Matching a target ionisation energy within films with (110) faces

The question is which of 10 films with (110) faces has an ionisation energy of 5.22 eV, within 0.10 eV. The ionisation energy is calculated with PBEsol in VASP, one candidate at a time. The following table gives, for each candidate, the band gap obtained in earlier calculations.

<table>
<tr><th>candidate</th><th>crystal structure</th><th>film</th><th>band gap (eV)</th></tr>
<tr><td>SiO2(110)</td><td>I-42d</td><td>7.1 Å</td><td>3.596</td></tr>
<tr><td>Ba2MgSO6(110)</td><td>Fm-3m</td><td>11.0 Å</td><td>1.248</td></tr>
<tr><td>Na2Te(110)</td><td>antifluorite</td><td>10.2 Å</td><td>2.117</td></tr>
<tr><td>Cs2RbI3(110)</td><td>I4/mmm</td><td>7.5 Å</td><td>3.962</td></tr>
<tr><td>CdS(110)</td><td>zinc blende</td><td>12.4 Å</td><td>1.473</td></tr>
<tr><td>ZnTe(110)</td><td>zinc blende</td><td>19.3 Å</td><td>1.524</td></tr>
<tr><td>BiVO4(110)</td><td>I4_1/amd</td><td>10.3 Å</td><td>2.459</td></tr>
<tr><td>SiS2(110)</td><td>I-42d</td><td>13.3 Å</td><td>2.392</td></tr>
<tr><td>HfSnO4(110)</td><td>I4_1md</td><td>4.8 Å</td><td>2.338</td></tr>
<tr><td>GaP(110)</td><td>zinc blende</td><td>17.3 Å</td><td>0.951</td></tr>
</table>

The choice is guided by earlier results for films with (110) faces, in which the band gap and the ionisation energy mostly rise together. The search opens with HfSnO4(110), for which the result is 7.80 eV. The value is too high, which points to a smaller band gap. The next choice, GaP(110) at 0.951 eV, yields 5.29 eV. The value is close enough to the target of 5.22 eV, so the search ends with this crystal.